At which shear strain between [11-20] and [1-100] does the mean nearest-neighbour distance of Sb2Te3 (R-3m) reach 3.027 Å, within 0.001 Å? We answer this with PET-OMat-S+D3(BJ) calculations in UPET. Runs are possible only at 0, +1.2, +2.4 and +3.6 %, so the answer is limited to these settings.

The first run, at 0 %, gives 3.033 Å. Run one was made at the edge of the available settings. Its value was too high, which leaves settings on one side only. Setting +1.2 % comes next and gives 3.027 Å. The result is close enough to 3.027 Å, and no further runs are needed.